### Search over biaxial strain in the (001) plane for a target minimum direct gap in SrF2 (fluorite)

The aim is to find the biaxial strain in the (001) plane that brings the minimum direct gap of SrF2 (fluorite) to 9.267 eV, within 0.005 eV. We answer this with HSE06@PBE in GPAW 26.7.0. The geometries stem from an earlier relaxation at the PBEsol level. The available settings are limited to -2.4, -1.6, -0.8 and 0 %.

The search begins at 0 %, which gives 9.174 eV. Because the first run already sits at the end of the available range and its result is too low, the search continues on the one remaining side with -0.8 %, which yields 9.213 eV. From a straight line through the two most recent runs, the target lies at roughly -1.91 %. At -1.6 %, the closest available setting, we find 9.243 eV. A linear estimate from the last two runs places the target near -2.24 %. We run the closest available setting, -2.4 %, and obtain 9.267 eV. This lies within the tolerance of the target, and the search ends here.